# Finding the right share of Al replaced by Zn for a target density in Mg5Al3 (Amm2)

Using SevenNet-l3i5 in SevenNet 0.13.0, I looked for the share of Al replaced by Zn at which the density of Mg5Al3 (Amm2) equals 2.57 g/cm³ to within 0.07 g/cm³. The settings available to me were limited to 0, 33.3, 66.7 and 100 %.

My first run, at 66.7 %, gives 2.97 g/cm³. Too high, but a single run does not show which way the value moves. A second run at 100 % gives 3.42 g/cm³. The linear estimate from the last two runs is about 37 %. The nearest setting I can use is 33.3 %, which gives 2.52 g/cm³. That is close enough to the target of 2.57 g/cm³, so the search ends after three runs.